Finding the pressure at which LuYAl2O6 (I-42m) has the wanted density

For LuYAl2O6 (I-42m), the task is to tune the pressure until the density is 6.909 g/cm³, within 0.030 g/cm³. Each setting is calculated with PBE in the unnamed code. The calculations can be done at 0, 5, 10, 15 and 20 GPa and at no other settings.

At 15 GPa, the starting point, the result is 7.201 g/cm³. Our current value was too high. Physics helps here: pressure raises the density. That fixes the side of the next setting, 10 GPa, and the run there gave 7.056 g/cm³. A linear estimate from the two most recent runs gives about 4.9 GPa. The nearest available setting is 5 GPa, which yields 6.901 g/cm³. That result falls inside the tolerance, and the search ends after three runs.